We sought the strain along [0001] under uniaxial stress at which the uniaxial stress of CoNi2Si6 (P-3m1) reaches 1.0 GPa within 0.2 GPa, using SevenNet-0 calculations in SevenNet. Calculations are available only at the following settings: -2.4, -1.2, +1.2 and +2.4 %.

An initial calculation at -2.4 % yields -2.5 GPa. It is known that more stretching needs more tensile stress. As the value so far was too low, the search moved to +1.2 %, where the result was 0.9 GPa. The tolerance is thus satisfied, and the search terminates after two runs.